### A screen of crystals that contain gallium by band gap

To find a crystal with a band gap of 0.278 eV, within 0.060 eV, candidates from a set of 13 crystals that contain gallium are calculated one by one. The calculations use WC in Quantum ESPRESSO 7.5. The crystal structures had been relaxed with PBEsol before these calculations were made. For every candidate, the mean atomic mass is already known. It is given in the following table.

```
candidate          mean atomic mass (u)
GaIn3Sb3P (Pm)                      101
GaInP2 (P-4m2)                       62
GaInAsP (Cm)                         73
La2GaNi2As (Imm2)                    90
GaInSbP (Cm)                         84
Ga3InP4 (R3m)                        56
Zn2GaIn3O8 (R-3m)                    48
GaInBiP (Cm)                        106
MgScGaO4 (R3m)                       29
YGa4BN6 (P3m1)                       39
YSc5GaN7 (Cm)                        34
Ti3Nb3Ga2 (Pmm2)                     70
Y2ScGaN4 (P-42m)                     44
```

Among crystals that contain gallium, earlier results suggest that the band gap mostly falls as the mean atomic mass rises. The search uses this to choose the next candidate.

First, Ga3InP4 is calculated. Its band gap is 0.970 eV.

Too high, so the next choice is GaInAsP, whose mean atomic mass is higher (73 u). The result is 0.266 eV.

This crystal meets the target of 0.278 eV, which ends the search.